To find the share of Al replaced by Sc that gives MgZnAl4O8 (F-43m) a formation energy of -2.8806 eV/atom (within 0.0100 eV/atom), I ran SevenNet 0.13.0 with SevenNet-l3i5 at several settings. We can only run it at 0, 25, 50, 75 and 100 %.

The first run, at 75 %, gave -2.9855 eV/atom. That is too low. One run doesn't tell which way to go, so I ran a second one at 100 %. It gave -3.0945 eV/atom. Drawing a straight line through the last two points gives about 51 %. The closest I could run was 50 %, which gave -2.9013 eV/atom. The last step moved toward the target without reaching it. A run further along, at 0 %, gave -2.8092 eV/atom. 0 % and 50 % give results on either side of the target. So I went to 25 % in between, which gave -2.8431 eV/atom. Neither 25 % nor 50 % is within the tolerance, though -2.8806 eV/atom lies between their results. They are neighbours, so nothing is left to try. The nearer one is 50 %, at -2.9013 eV/atom. A linear estimate gives about 41 %.

The table below lists every run in order.

\begin{tabular}{lr}
\hline
share replaced (\%) & formation energy (eV/atom) \\
\hline
75 & -2.9855 \\
100 & -3.0945 \\
50 & -2.9013 \\
0 & -2.8092 \\
25 & -2.8431 \\
\hline
\end{tabular}